## Step by step: reaching a chosen minimum direct gap in In5AsP4 (R3m) by changing the shear strain between [0001] and [1-100]

Here we search for the shear strain between [0001] and [1-100] that gives In5AsP4 (R3m) a minimum direct gap of 0.674 eV, with a tolerance of 0.008 eV, by running r2SCAN calculations in VASP. Runs are available at 0, +2.25, +4.5 and +6.75 % and at no other settings.

The first run, at 0 %, gives 0.713 eV. The value from the first run, made at the end of the range, is too high. The remaining settings all lie on one side, so +2.25 % comes next. It yields 0.697 eV. From a linear estimate through the last two runs we get about +5.5 %, so we run at the nearest available setting, +4.5 %. It gives 0.657 eV. The search ends without a match. The settings +2.25 % and +4.5 % sit next to each other, and the target of 0.674 eV falls between their results, yet both miss the tolerance. Of the two, +4.5 % comes closest with 0.657 eV. If we draw a straight line between the two results, it meets the target at roughly +3.5 %.

The table below lists every run described above, in the order in which it was made.

| strain (%) | minimum direct gap (eV) |
|---|---|
| 0 | 0.713 |
| 2.25 | 0.697 |
| 4.5 | 0.657 |